The question here is which of 10 crystals with the wurtzite structure has an electronic permittivity of 9.222, within 0.200. We calculate the electronic permittivity for one candidate at a time with r2SCAN in the unnamed code.

From previous calculations, we already know the band gap of every candidate. They are listed below.

| candidate | band gap (eV) |
|---|---|
| BP | 1.192 |
| CdS | 1.633 |
| AlN | 4.879 |
| GaP | 1.740 |
| ZnTe | 1.826 |
| AlSb | 1.400 |
| GaN | 2.351 |
| ZnS | 2.778 |
| BN | 5.753 |
| BAs | 1.327 |

Earlier results for crystals with the wurtzite structure show that those with a larger band gap mostly have a lower electronic permittivity. We use that to pick the next candidate. Starting with CdS, we get 5.400. To bring the value up, we choose a crystal with a smaller band gap, namely BAs (1.327 eV). The result is 9.153. BAs meets the target with 9.153, close enough to 9.222. That took two runs.